Among 14 crystals of three elements, one with a minimum direct gap of 1.30 eV within 0.10 eV is sought. The calculations use G0W0@PBE in VASP, one candidate at a time. Before these calculations, all structures were relaxed with rev-vdW-DF2. Known values of mean atomic mass for the candidates are collected below.

```
candidate	structure	mean atomic mass (u)
Y2Ge2Te5	P-3m1	106.79
MgIn2H8	P-3m1	23.82
Ga2SeS	P-6m2	62.62
Zn2GeTe3	P3m1	97.70
Y2Ge2O5	P-3m1	44.79
Ge2SeS	Pmc2_1	64.07
SbTeCl	P6_3mc	94.94
AlB2N3	P6_3/mcm	15.10
Ge3SnSe4	Pm	81.56
GeBi4Te7	P-3m1	150.15
B3PN2	Cm	15.24
In2SeS	P-6m2	85.17
Sc2Ge2Se5	P-3m1	70.00
B6AsN5	R32	17.48
```

Guiding the choice is a rule from earlier results for crystals of three elements: as mean atomic mass rises, minimum direct gap mostly falls.

The search begins with AlB2N3, which gives 4.49 eV.

Since the result is too high, Y2Ge2Te5 is chosen next for its higher mean atomic mass of 106.79 u, and it gives 1.24 eV.

That matches 1.30 eV closely enough, so the search stops after two runs.